This study seeks the pressure that brings the Debye temperature of ZnO (rock salt) to 508.41 K, within 2.00 K, by means of PBEsol calculations with Quantum ESPRESSO. Runs could be performed exclusively at 0, 3, 6 and 12 GPa, and no intermediate settings were considered.

We begin at 0 GPa, which gives 495.22 K. A result that is too low at the outermost setting leaves only one direction open. The subsequent run therefore used 3 GPa, for which the value was 508.60 K. This value lies within the tolerance, and the search therefore ends after two runs.